For In2AsP (I-42d), we want an electron affinity of 4.08 eV (within 0.04 eV) and ask which thickness of a film with (110) faces gives it. Calculations with r2SCAN in the unnamed plane-wave code were used to find out. Only the settings 4.3, 8.6, 12.9 and 17.2 Å were possible for the runs.

The run at 8.6 Å comes out at 3.92 eV. Since this is too low and we do not yet know which way the value changes, we also ran 12.9 Å, which gives 4.10 eV. That lies within the tolerance of the target, so no more runs are needed.